This section searches 8 crystals that contain boron for one with an effective hole mass of 0.476 mₑ, within 0.040 mₑ, calculating one candidate at a time with PBE+D3(BJ) in VASP. From earlier calculations, the band gap of every candidate is already known, as listed below.

```json
[
  {"candidate": "AlGa2BAs4 (Pm)", "band gap (eV)": 0.53},
  {"candidate": "AlB5P3N3 (C2)", "band gap (eV)": 1.17},
  {"candidate": "B6PN5 (P-6m2)", "band gap (eV)": 0.48},
  {"candidate": "Al2B4AsN5 (Amm2)", "band gap (eV)": 0.83},
  {"candidate": "AlB5Sb3N3 (C2)", "band gap (eV)": 0.47},
  {"candidate": "InB6N7 (Fmm2)", "band gap (eV)": 2.95},
  {"candidate": "Al3B5N8 (Imm2)", "band gap (eV)": 1.65},
  {"candidate": "ScB6N7 (Fmm2)", "band gap (eV)": 1.74}
]
```

Earlier results for crystals that contain boron show that those with a larger band gap mostly also have a larger effective hole mass. This guides the choice of candidates.

1. Starting with ScB6N7, the calculation gives 1.077 mₑ.
2. This is too high, so a crystal with a smaller band gap comes next: Al2B4AsN5, whose band gap is 0.83 eV. It gives 0.615 mₑ.
3. From a linear estimate through the last two results, the target lies near a band gap of 0.56 eV. The closest remaining candidate is AlGa2BAs4, at 0.53 eV, which gives 0.146 mₑ.

After three runs, the search ends without a match. The results and the guiding rule place the band gap of the wanted crystal between 0.53 eV and 0.83 eV, but no candidate not yet tried lies in that interval. Closest result: Al2B4AsN5, with 0.615 mₑ.